Among 12 films that contain zinc, we look for one with a surface energy of 1.00 J/m², within 0.04 J/m², calculating the surface energy with PBE+D3 in SIESTA for one candidate at a time. Earlier calculations give the mean nearest-neighbour distance for every candidate, as summarised in the following table.

\begin{tabular}{lrrr}
\hline
candidate & crystal structure & film & mean nearest-neighbour distance (Å) \\
\hline
ZnTe(11-20) & wurtzite & 8.7 Å & 2.63 \\
ZnSe(110) & zinc blende & 11.9 Å & 2.45 \\
MgZnSe2(11-20) & R3m & 6.2 Å & 2.48 \\
ZnO(10-10) & wurtzite & 5.6 Å & 1.91 \\
ZnCdTeSe(11-20) & R3m & 4.3 Å & 2.55 \\
MgZnTe2(11-20) & P3m1 & 8.8 Å & 2.68 \\
Mg2Zn3Te5(010) & R3m & 8.7 Å & 2.69 \\
ZnSnO3(100) & C2/m & 12.6 Å & 1.99 \\
NaZnP(100) & P4/nmm & 12.0 Å & 2.58 \\
MgZn3CdSe5(11-20) & R3m & 8.2 Å & 2.48 \\
ZnHg2Te3(010) & Imm2 & 20.6 Å & 2.72 \\
MgZnO2(010) & Cmmm & 7.9 Å & 1.93 \\
\hline
\end{tabular}

Earlier work on films that contain zinc shows that their mean nearest-neighbour distance and surface energy mostly move in opposite directions: a larger mean nearest-neighbour distance tends to mean a lower surface energy. This informs our choice.

First in line is NaZnP(100). Its surface energy is 0.92 J/m². The value lies below the target, so we move to ZnCdTeSe(11-20), whose smaller mean nearest-neighbour distance of 2.55 Å should help. It gives 0.39 J/m². The result for ZnCdTeSe(11-20) moved away from the target, against the rule of thumb, so the mean nearest-neighbour distance is not all that matters here. We continue the search. Since the value is too low, the next candidate should have a smaller mean nearest-neighbour distance. We chose ZnSe(110), with 2.45 Å, and found 0.59 J/m². To bring the result up, we pick a crystal with a smaller mean nearest-neighbour distance, namely ZnSnO3(100) (1.99 Å), and obtain 0.97 J/m². This is within the tolerance of the target value, so this crystal is the one we were looking for, found after four runs.